Which of 11 crystals that contain hafnium has a formation energy of -0.785 eV/atom, within 0.100 eV/atom? To find out, the formation energy was calculated for one candidate after another with r2SCAN in VASP.

Values of the mean nearest-neighbour distance from earlier calculations are available for all the candidates and are listed in the table.

\begin{tabular}{lrr}
\hline
candidate & structure & mean nearest-neighbour distance (Å) \\
\hline
HfNbV2N4 & P4/mmm & 2.1578 \\
Hf2SnO6 & P-3m1 & 2.1763 \\
CaHfN2 & I4\_1/amd & 2.2138 \\
Hf3VN4 & Imm2 & 2.1899 \\
Hf2GaPt & Pmmm & 2.8920 \\
HfVW2O8 & P-4m2 & 1.9708 \\
Hf7CN6 & R-3m & 2.2560 \\
HfNbO4 & P2\_1 & 2.0624 \\
SrHf2PbO6 & P4/mmm & 2.2220 \\
HfTa2Nb2Si5 & R3m & 2.5675 \\
KHf2AsO6 & Amm2 & 2.0427 \\
\hline
\end{tabular}

For crystals that contain hafnium, earlier results suggest that a larger mean nearest-neighbour distance usually goes with a higher formation energy. This trend helped to decide which candidate to try next.

First, Hf2SnO6 was calculated, and the result is -3.098 eV/atom. The result falls short of the target, so Hf2GaPt was chosen for its larger mean nearest-neighbour distance (2.8920 Å). It gives -0.721 eV/atom. This lies close enough to the target of -0.785 eV/atom, so the search ended with this crystal after two runs.